Finding the strain along [010] under uniaxial stress that gives ZnWO4 (P2/c) the wanted density

At which strain along [010] under uniaxial stress does the density of ZnWO4 (P2/c) reach 7.546 g/cm³, within 0.005 g/cm³? I answer this question with PBE calculations in VASP. For this question, I am limited to -1, 0, +1 and +2 %.

A run at 0 % comes first, and it yields 7.579 g/cm³. My result is too high at this point. Since stretching a crystal usually lowers its density, the next setting should be +2 %. It gives 7.506 g/cm³. If I draw a straight line through the last two results, it meets the target near +0.9 %. I run the closest available setting, +1 %, and obtain 7.544 g/cm³. With this I have reached 7.546 g/cm³ within the tolerance, after three runs in all.